Picking from crystals that contain aluminium a crystal with the right volume per atom

Here is the search for a volume per atom of 35.708 Å³, within 0.600 Å³, among 13 crystals that contain aluminium. The volume per atom was calculated for one candidate at a time, with PBEsol in Quantum ESPRESSO.

The table below lists each candidate together with its mean atomic mass, known beforehand.

| candidate | structure | mean atomic mass (u) |
|---|---|---|
| YAlGaBiO6 | R3 | 49 |
| Al3P2N | I-4m2 | 26 |
| LaAl2Ni | Cmmm | 63 |
| Al3BSb4 | P-4m2 | 72 |
| AlSbP2F2 | P2/m | 41 |
| Ba3Al2In2 | Immm | 99 |
| Al3InP4 | R3m | 40 |
| AlPb3 | Cu3Au type | 162 |
| Al4CuRu | P2_1/m | 45 |
| Al4SbAs2P | Pm | 51 |
| AlCo2Cu2 | Imm2 | 54 |
| LaAlPbO4 | I4mm | 62 |
| Al2GaSb2As | I-4m2 | 74 |

I chose candidates with one trend in mind: in earlier results for crystals that contain aluminium, those with a higher mean atomic mass tend to have a larger volume per atom.

The first candidate was Al3P2N, with a volume per atom of 16.424 Å³.

Too low, so I moved to a crystal with a higher mean atomic mass, namely Ba3Al2In2 (99 u), which gave 35.633 Å³.

So this is the crystal in question, and the search ended after two runs.